The aim is a volume per atom of 21.58 Å³ for CaS (rock salt), within 0.10 Å³, by changing the isotropic strain. Each setting was calculated with PBE, using the unnamed plane-wave code. Keep in mind that we can only run the calculations at -3, -2.5, -2, -1.5, -0.5, 0, +0.5, +1, +1.5, +2.5 and +3 %, so the answer has to be one of those settings.

At +1 %, the starting point, the result is 24.00 Å³.

The current result is too high, and a stretched lattice has more volume per atom. Putting those two together, the next setting to try was +0.5 %. It gave 23.65 Å³.

If the value changed linearly, the target would be reached near −2.46 %. So the next run is at −2.5 %, the nearest setting available, giving 21.59 Å³.

Since this is within the tolerance, the search is finished, with three runs in total.